Which of 14 crystals of two elements has a Young's modulus of 143.83 GPa, within 5.00 GPa? To answer this, the Young's modulus was calculated one candidate at a time using PET-MAD-S 1.6 in UPET 0.3.1.

From earlier calculations, the mean nearest-neighbour distance is available for every candidate, as shown in the following table.

<table>
<tr><th>candidate</th><th>mean nearest-neighbour distance (Å)</th></tr>
<tr><td>NaIn3 (Cu3Au type)</td><td>3.287</td></tr>
<tr><td>MgAu (CsCl type)</td><td>2.839</td></tr>
<tr><td>NbAl5 (P6_322)</td><td>2.793</td></tr>
<tr><td>ZnTe (zinc blende)</td><td>2.646</td></tr>
<tr><td>TaW3 (Fm-3m)</td><td>2.771</td></tr>
<tr><td>Sc4C3 (R-3m)</td><td>2.191</td></tr>
<tr><td>InP (rock salt)</td><td>2.746</td></tr>
<tr><td>SiSn (zinc blende)</td><td>2.611</td></tr>
<tr><td>Au2Bi (cubic Laves)</td><td>3.005</td></tr>
<tr><td>Ge5Pb (P2_1)</td><td>2.535</td></tr>
<tr><td>BaIn3 (Cu3Au type)</td><td>3.530</td></tr>
<tr><td>Ti3Cu (Pm-3n)</td><td>2.559</td></tr>
<tr><td>Si2C (P-3m1)</td><td>1.943</td></tr>
<tr><td>BeSe (zinc blende)</td><td>2.236</td></tr>
</table>

For crystals of two elements, earlier results indicate that a larger mean nearest-neighbour distance usually goes together with a lower Young's modulus. This helped in deciding which candidate to try.

1. The first calculation was done for NbAl5, and the result is 129.89 GPa.
2. The result is too low, which points to a smaller mean nearest-neighbour distance. The next candidate is therefore InP, with a mean nearest-neighbour distance of 2.746 Å, and it gives 122.71 GPa.
3. This does not fit the rule of thumb, since the result for InP is further from the target, which means that more than the mean nearest-neighbour distance is involved, and the search continues. Because the last result is too low, ZnTe was taken next, as its mean nearest-neighbour distance of 2.646 Å is smaller, and the calculation gives 61.63 GPa.
4. Contrary to the rule of thumb, the result for ZnTe went away from the target, showing that the mean nearest-neighbour distance is not all that counts, and so the search carries on. Since the result is too low, I chose a crystal with a smaller mean nearest-neighbour distance next, namely BeSe (2.236 Å), and it gives 134.97 GPa.
5. From a linear estimate based on the last two results, the target lies at a mean nearest-neighbour distance of about 2.186 Å. I therefore chose Sc4C3, the nearest remaining candidate with 2.191 Å, which gives 143.93 GPa.

As this falls within the allowed deviation from 143.83 GPa, this crystal is the one that was sought, and the search stopped here.